PBE calculations in the unnamed code, one candidate at a time, are used to find which of 11 crystals that contain antimony reaches a density of 7.062 g/cm³ within 0.100 g/cm³. The table gives the known mean atomic mass of every candidate.

```
candidate    structure  mean atomic mass (u)
TaSb            P4/mmm                 151.4
In4BiSb3          Amm2                 129.2
Rb2NbSb2        I4/mmm                 101.5
SbBr            P6/mmm                 100.8
Sb5Se           P6/mmm                 114.6
Sn2Sb              R3m                 119.7
YSb        zinc blende                 105.3
InSb3           I4/mmm                 120.0
ZnSb2C           P-4m2                  80.2
HgSb2           I4/mmm                 148.0
SbS3         ReO3 type                  54.5
```

The choice is guided by earlier results for crystals that contain antimony: those with a higher mean atomic mass mostly have a higher density. For SbS3, the first candidate, the density is 2.793 g/cm³. Too low. A higher mean atomic mass is needed, so Sb5Se (mean atomic mass 114.6 u) is calculated, giving 6.501 g/cm³. Joining the last two results by a straight line gives a mean atomic mass of about 123.7 u for the target. InSb3, with 120.0 u, is nearest and gives 7.113 g/cm³. This crystal is the one sought, and the search ends.